For Ti (P6/mmm), we looked for the strain along [0001] under uniaxial stress at which the uniaxial stress was -2.151 GPa, give or take 0.400 GPa. We ran r2SCAN in the unnamed code at one setting after another. We restricted ourselves to -1.5, -0.75, +0.75 and +1.5 %, because no calculations could be carried out at any other setting.

At -1.5 %, the first calculation gave -3.937 GPa. At this point the value was too low. We knew that more stretching needs more tensile stress, so we chose -0.75 % as the next setting, on the side that this pointed to. It gave -1.930 GPa. That was close enough, and the search ended here. An interpolation between the runs put the exact value of -2.151 GPa at about -0.833 %.